This section asks one question. What uniaxial strain along z gives SiC (P6_3mc) an energy above the undeformed crystal of 3.6 meV/atom, within 0.8 meV/atom? Runs with LDA in the unnamed code settle it. We can compute results at -3, -2.25, -1.5 and −0.75 %, and at no other setting.

We start at −2.25 %. The result is 9.3 meV/atom. A value that is too high calls for a change of setting. Since the energy rises as the crystal is deformed further, the change went toward −1.5 %. This gave 4.1 meV/atom. This is within the tolerance, and the search ends.